# Crystals that contain cadmium: finding a crystal by its maximum zone-centre phonon frequency without LO shift

Among 12 crystals that contain cadmium, find one with a maximum zone-centre phonon frequency without LO shift of 337.29 cm⁻¹ to within 10.00 cm⁻¹. Each candidate needs its own PBEsol calculation in SIESTA 5.4.2.

From earlier calculations we have the bulk modulus of all candidates. The table lists them.

\begin{tabular}{lrr}
\hline
candidate & structure & bulk modulus (GPa) \\
\hline
MgCdAg2 & Heusler & 90 \\
Cd2TeS & P3m1 & 49 \\
ZnCd3Te2Se2 & P3m1 & 48 \\
Mg2Cd3TeS4 & I-4m2 & 54 \\
ScCdPS & R3m & 68 \\
CdSnF4 & R-3m & 95 \\
MgCdHgTe3 & P3m1 & 43 \\
ScCd & CsCl type & 84 \\
In2Cd & antifluorite & 43 \\
CdAg2SiS4 & I-42m & 69 \\
ZnCdO2 & P3m1 & 128 \\
Ti4CdP4S & I4/mmm & 85 \\
\hline
\end{tabular}

In crystals that contain cadmium, bulk modulus and maximum zone-centre phonon frequency without LO shift mostly move together. Those with a higher bulk modulus tend to have a higher maximum zone-centre phonon frequency without LO shift. We choose with this in mind.

1. We begin with Cd2TeS. It gives 265.34 cm⁻¹.
2. This is below the target. Next comes ScCdPS, whose bulk modulus is higher: 68 GPa. It gives 344.45 cm⁻¹.

That matches 337.29 cm⁻¹. The search ends after two runs.